### Matching a desired minimum direct gap across crystals that contain gallium

The aim is to identify one of 10 crystals that contain gallium with a minimum direct gap of 1.034 eV, accurate to 0.100 eV, and PBE calculations in SIESTA 5.4.2 are carried out candidate by candidate. All crystals were first relaxed at the PBEsol level, and these structures were then used throughout.

Each candidate's mean atomic mass, known from the outset, is collected in the table that follows.

```json
[
  {"candidate": "Sr2TaGaN4 (P4mm)", "mean atomic mass (u)": 60.2},
  {"candidate": "Sc3Ga2N5 (I4/mmm)", "mean atomic mass (u)": 34.4},
  {"candidate": "LiGaSeS (Pmn2_1)", "mean atomic mass (u)": 46.9},
  {"candidate": "GaPO4 (I-4)", "mean atomic mass (u)": 27.4},
  {"candidate": "Ga5BP6 (Cm)", "mean atomic mass (u)": 45.4},
  {"candidate": "GaAs (wurtzite)", "mean atomic mass (u)": 72.3},
  {"candidate": "Sr3GaN3 (P6_3/m)", "mean atomic mass (u)": 53.5},
  {"candidate": "ScAl2GaN4 (P3m1)", "mean atomic mass (u)": 28.1},
  {"candidate": "AlGa2SbAs2 (Imm2)", "mean atomic mass (u)": 73.0},
  {"candidate": "MgGa2O4 (spinel)", "mean atomic mass (u)": 32.5}
]
```

The choice of candidates was guided by earlier results for crystals that contain gallium, in which a higher mean atomic mass is mostly accompanied by a smaller minimum direct gap.

Beginning with GaAs, one obtains a minimum direct gap of 0.503 eV. Because the last value is too low, Sr2TaGaN4 is chosen next for its lower mean atomic mass of 60.2 u, yielding 1.026 eV. This value matches the target of 1.034 eV within the tolerance, so this crystal is the one sought.